# Finding the share of Si replaced by B that gives Si3C (Imm2) a target lattice parameter a

I want the share of Si replaced by B at which the lattice parameter a of Si3C (Imm2) reaches 3.342 Å, within 0.006 Å. I calculate it with PBEsol in the unnamed plane-wave code. The available settings are 0, 1.85, 3.33 and 8.33 %, and nothing in between.

I begin with 3.33 % and get 3.314 Å. Below the target. To find the direction, I add a run at 1.85 %. It gives 3.341 Å. This result is within the tolerance, so no further runs are needed.